Task: among 12 point defects in crystals that contain germanium, find one with a maximum gap near the Fermi level of 1.147 eV ± 0.100 eV. Each candidate is calculated separately with PBEsol in VASP. The candidates and their distances to the site's neighbours, as obtained in earlier calculations:

| candidate | crystal structure | defect | mean distance to neighbours (Å) |
|---|---|---|---|
| HfGeO4 | Cmmm | 12.5% F, −0.8% biaxial strain in the (010) plane | 2.13 |
| Ga4GeO8 | C2/m | 12.5% Pb | 2.26 |
| Mg2GeSnO6 | R3 | Si-doped, cell of 40 atoms | 1.83 |
| Si2GeO6 | C2 | 4.17% N | 1.77 |
| TiGeO4 | Cmmm | 25% In | 2.11 |
| SiGe2SnO8 | C2 | Al-doped, cell of 24 atoms | 1.75 |
| Si5Ge2 | R3m | As-doped, cell of 42 atoms | 2.44 |
| GeN2 | Pa-3 | Ga-doped, cell of 24 atoms | 2.05 |
| InGeSbTe4 | – | Zn-doped, sheet, cell of 28 atoms | 3.17 |
| Zr3Ge3N8 | R-3m | 8.33% Nb | 1.96 |
| Mg2GeO4 | spinel | B-doped, cell of 56 atoms | 1.54 |
| Si2GeSnO8 | Cmmm | Sb-doped, cell of 48 atoms | 2.05 |

Among point defects in crystals that contain germanium, a larger distance to the site's neighbours has mostly gone with a smaller maximum gap near the Fermi level in earlier results, and the search uses this.

1. We start with Al-doped SiGe2SnO8 and obtain 2.880 eV.
2. Since that is too high, As-doped Si5Ge2, with a larger distance to the site's neighbours of 2.44 Å, is next. Result: 0.251 eV.
3. From the last two results, a linear estimate puts the target near a distance to the site's neighbours of 2.20 Å. The next candidate is therefore Ga4GeO8 with 12.5% Pb, with 2.26 Å. It gives 1.206 eV.

This crystal is the one sought, and the search ends here.